Among 12 crystals of space group P3m1 that contain tin, one with a Debye temperature of 229 K, within 10 K, was sought. Candidates were calculated one after another with r2SCAN, using the unnamed code. Values of mean nearest-neighbour distance from earlier calculations were available for all candidates and are given below.

```
candidate	mean nearest-neighbour distance (Å)
GeSnPb4	2.85
Si3Sn	2.42
K2GeSnSb2	3.06
AgPdSnSb	2.75
Si5Sn	2.39
AuPdSnSb	2.77
MgSnN2	2.04
SiSnC2	1.95
Si2Ge3Sn	2.43
Ge11Sn	2.48
SiSn7	2.75
Si4GeSn	2.41
```

The choice of candidates followed earlier results for crystals of space group P3m1 that contain tin, in which a larger mean nearest-neighbour distance mostly came with a lower Debye temperature. For the first candidate, AuPdSnSb, the result was 201 K. Too low. The search moved to a smaller mean nearest-neighbour distance and chose SiSn7, at 2.75 Å, which gave 231 K. As this crystal met the target of 229 K, it was taken as the result of the search.